Matching a target volume per atom within a set of crystals that contain tin

This page tracks a search through 13 crystals that contain tin for a volume per atom of 28.946 Å³ within 0.700 Å³, with each candidate calculated separately in VASP at the PBEsol level.

For guidance, the table below gives the known mean atomic mass of each candidate.

| candidate | structure | mean atomic mass (u) |
|---|---|---|
| HfSn3S8 | Pmmm | 66 |
| Cu4Hg2GeSnTe8 | Amm2 | 117 |
| Cu2AgSn | Pmn2_1 | 88 |
| Ge3SnO8 | Pmmm | 39 |
| Ag3Sn | Imm2 | 111 |
| NaSnN | P6_3mc | 52 |
| Yb2TiSnO6 | P4/mmm | 61 |
| ZrGeSn2O8 | Pm | 44 |
| Ni4SiSn3 | Pm | 77 |
| ZrNbSn2O6 | P4/mmm | 52 |
| NiCuAgSn | Pmm2 | 87 |
| Sn2C3 | R3m | 55 |
| Cs6ZnSnTe6 | Cm | 125 |

Among crystals that contain tin, a higher mean atomic mass has mostly gone together with a larger volume per atom in earlier results. We use this to choose the next candidate.

A first calculation for Ag3Sn gives a volume per atom of 18.319 Å³. Because the result is too low, we choose Cs6ZnSnTe6 next, whose mean atomic mass of 125 u is higher. Its value is 47.358 Å³. Fitting a straight line through the two most recent results gives a mean atomic mass of about 116 u, and the nearest remaining candidate, Cu4Hg2GeSnTe8 at 117 u, yields 28.803 Å³. Since the result agrees with the target value, 28.946 Å³, within the tolerance, this is the crystal we wanted.